# Finding the pressure that gives CsBr (CsCl type) a target density

The goal is the pressure that brings the density of CsBr (CsCl type) to 5.0 g/cm³, within 0.1 g/cm³. We calculate with r2SCAN+D3(BJ) in VASP. Runs exist only at the following settings: 0, 1.5, 3 and 6 GPa.

Starting at 0 GPa, the calculation gives 4.5 g/cm³. The current value is too low, and pressure raises the density. The search therefore continues with 1.5 GPa, where it finds 4.8 g/cm³.

A straight line through the two latest runs hits the target at roughly 2.5 GPa. At 3 GPa, the nearest available setting, the result is 5.1 g/cm³. The result is close enough to the target, and no further run is needed.